Here the goal is a longitudinal speed of sound of 8.809 km/s, to within 0.200 km/s, among 10 crystals of space group Pm-3m. I did the calculations one by one with r2SCAN in the unnamed code. From earlier calculations I already had the volume per atom of each candidate:

```
candidate  volume per atom (Å³)
La3AlN                   26.510
VO                        9.827
Cs3RbF4                  26.121
LaB6                     10.227
CeZr3O8                  11.564
K4I3Cl                   41.841
GaCd3C                   19.629
Y4BiSb3                  30.308
Zr4C3N                   12.812
Y3ZnN                    21.630
```

For crystals of space group Pm-3m, earlier results show that those with a larger volume per atom mostly have a lower longitudinal speed of sound, so I used that to guide the choice.

For Y4BiSb3, my first candidate, the longitudinal speed of sound is 4.250 km/s. The value is too low, so CeZr3O8 is tried next for its smaller volume per atom of 11.564 Å³. It gives 7.611 km/s. That is too low. The next candidate has a smaller volume per atom. It is VO, at 9.827 Å³, and it gives 9.452 km/s. With the value too high, the next candidate is LaB6, with a larger volume per atom (10.227 Å³). It yields 8.819 km/s. This is the one, and the search ends here.